# Progress on finding the biaxial strain in the (0001) plane that gives Ga3InS4 (P3m1) the wanted volume per atom

We have been determining, by calculation with r2SCAN+rVV10 in VASP, which biaxial strain in the (0001) plane gives Ga3InS4 (P3m1) a volume per atom of 22.376 Å³ to within 0.050 Å³. The calculations could only be carried out at -1, 0, +1 and +2 %, so the answer has to be read from these settings.

The first run, at 0 %, gave 22.654 Å³. Since stretching a crystal usually gives it more volume, and the value found so far was too high, the search shifted to -1 %, where the result was 22.351 Å³. That is close enough to the target of 22.376 Å³, and no further runs were needed. Interpolating between the runs, we estimate that exactly 22.376 Å³ would be reached at about -0.92 %.